Selecting among crystals that contain indium by maximum zone-centre phonon frequency without LO shift

The goal is a maximum zone-centre phonon frequency without LO shift of 336.51 cm⁻¹, within 20.00 cm⁻¹, and the candidates are 12 crystals that contain indium. Calculations with r2SCAN in VASP are done for one candidate at a time.

The known mean atomic mass of all candidates is listed below.

```
candidate	structure	mean atomic mass (u)
AlIn2AsN2	P3m1	60
InCdSbS	R3m	95
InP2BrO4	P4/mmm	40
AlGaIn2Sb4	P-4m2	102
AlInSbP	R3m	74
InBP2	P-4m2	47
InNi4Ge3	Im-3m	71
AlIn2SbAs2	I-4m2	88
GaIn2SbAs2	P3m1	95
In2Rh	P4/mmm	111
NbInO4	P2/c	45
InAlN2	R-3m	42
```

For crystals that contain indium, earlier results indicate that the maximum zone-centre phonon frequency without LO shift is mostly lower where the mean atomic mass is higher. The choice of candidates follows this trend.

1. First, In2Rh is calculated, giving 209.69 cm⁻¹.
2. Since the value is too low, the next choice is InCdSbS, with a lower mean atomic mass of 95 u. The result is 267.64 cm⁻¹.
3. A linear estimate from the last two results places the target near a mean atomic mass of 76 u. The closest remaining candidate is AlInSbP (74 u), which gives 415.21 cm⁻¹.
4. From the last two results, a straight line reaches the target at a mean atomic mass of roughly 85 u. The remaining candidate closest to this is AlIn2SbAs2, at 88 u, and it gives 331.17 cm⁻¹.

The result lies within the tolerance, which makes this the crystal the search set out to find.